## A search over biaxial strain in the (001) plane for a target strain normal to the plane of Fe3Ni (C2/m)

At which biaxial strain in the (001) plane does Fe3Ni (C2/m) have a strain normal to the plane of 1.739 %, within 0.200 %? We answer this question with PBEsol calculations in SIESTA. We can only run the calculations at -1.6, -0.8, +0.8 and +1.6 %.

The search starts at +0.8 %, where the result is -1.030 %. So far the result is too low. We know that a crystal that is stretched in a plane usually gets thinner across it. This points to -0.8 %, which yields 0.856 %. We fit a straight line to the last two runs and find the target at roughly -1.55 %. Running at -1.6 %, the nearest available setting, gives 1.643 %. The search stops here, with three runs in total, because this value matches 1.739 % closely enough.